Adjusting biaxial strain in the (0001) plane to reach a set mean nearest-neighbour distance in MgGeN2 (R3m)

Runs with optB88-vdW in CP2K were made to find the biaxial strain in the (0001) plane at which MgGeN2 (R3m) had a mean nearest-neighbour distance of 1.8995 Å, within 0.0010 Å. The set of settings at which runs could be made was restricted to -1.5, -0.75, 0, +0.75 and +1.5 %.

A first calculation was made at 0 %. The result was 1.9035 Å. The run left the value too high. As stretching a crystal usually moves its atoms apart, the setting was moved to -0.75 %, and the result was 1.8972 Å. No setting satisfied the tolerance. The results for the neighbouring settings -0.75 % and 0 % enclosed the target of 1.8995 Å, and the closer one was for -0.75 %, at 1.8972 Å. A straight line through both results crossed the target at about -0.48 %.